## Target density of Si2GeN4 (Pm) and the corresponding pressure

A density of 4.14 g/cm³, within 0.01 g/cm³, was sought for Si2GeN4 (Pm) by varying the pressure. All runs were performed with PET-OMat-S in UPET. Runs are restricted to the settings 0, 5, 10 and 15 GPa.

The search was begun at 0 GPa, where 3.88 g/cm³ was obtained. Because pressure raises the density, a value that is too low indicates on which side the next setting should lie. Accordingly, 10 GPa was tried, with a result of 4.06 g/cm³. A linear estimate from the last two runs places the target near 14.4 GPa. The run was made at 15 GPa, the closest setting available, and gave 4.14 g/cm³. With this, the target was reached to within the tolerance after three runs in total.